The question is at which share of As replaced by Sb the formation energy of GaIn5As6 (Cm) reaches −0.0924 eV/atom, within 0.0100 eV/atom. I answer it with SevenNet-l3i5+D3(BJ) calculations in SevenNet. The settings open to me are 0, 16.7, 50, 83.3 and 100 %. Nothing in between can be run.

My first setting was 50 %, which gives −0.1142 eV/atom. The result lies below the target. To see which way the value moves, I made a second run at 100 %. It comes out at −0.0399 eV/atom. The target lies between the results at 50 % and 100 %, so I ran 83.3 % next. It gives −0.0569 eV/atom. I have to report that none of the settings fits. 50 % and 83.3 % are neighbours and bracket −0.0924 eV/atom, but both are outside tolerance. Of the two, 50 % is closer at −0.1142 eV/atom. A linear estimate between them gives about 63 %.